Setting the minimum direct gap of HfSi2GeO8 (Pmmm) by variation of strain along [100] under uniaxial stress

The aim is to find the strain along [100] under uniaxial stress that brings the minimum direct gap of HfSi2GeO8 (Pmmm) to 3.443 eV, within a tolerance of 0.005 eV. The calculations are carried out with HSE06@PBE in GPAW. Prior to these calculations, all structures had been relaxed using PBE. It should be recorded that runs were possible at 0, +1.2, +2.4 and +3.6 % and at no other settings.

The first run, at +3.6 %, gave 3.401 eV. Because the first run was made at the extreme setting and its result was too low, the search can proceed in one direction only. The run at +2.4 % followed and gave 3.441 eV. This result falls within the accepted tolerance around the target of 3.443 eV. No further setting was tested.